**Search over share of As replaced by N for a target volume per atom in Al2Ga3InAs6 (P31m)**

Sought here is the share of As replaced by N at which Al2Ga3InAs6 (P31m) attains a volume per atom of 18.5 Å³, within 0.6 Å³, as calculated with PBEsol in VASP 6.6.1. At present, runs can be set up at 0, 33.3, 66.7, 83.3 and 100 % only.

At 66.7 %, the first run gives 14.7 Å³. With the value below the target and only one run so far, a second run at 33.3 % is needed. It yields 18.8 Å³. The target of 18.5 Å³ is met within the tolerance, and no further runs are needed. By interpolation, the value of exactly 18.5 Å³ corresponds to about 35.7 %.